I want to find the biaxial strain in the (0001) plane at which IrSe2 (CdI2 type) has a density of 9.72 g/cm³, to within 0.02 g/cm³. The runs use rev-vdW-DF2 in CP2K 2026.2. The setup allows runs at -1.2, 0, +1.2 and +2.4 %, with no settings in between or beyond these.

I start at 0 %, which gives 9.58 g/cm³.

The value so far is too low. Since stretching a crystal usually lowers its density, the next run moves to −1.2 %, which gives 9.71 g/cm³. That is close enough to the target of 9.72 g/cm³, and the search stops after two runs.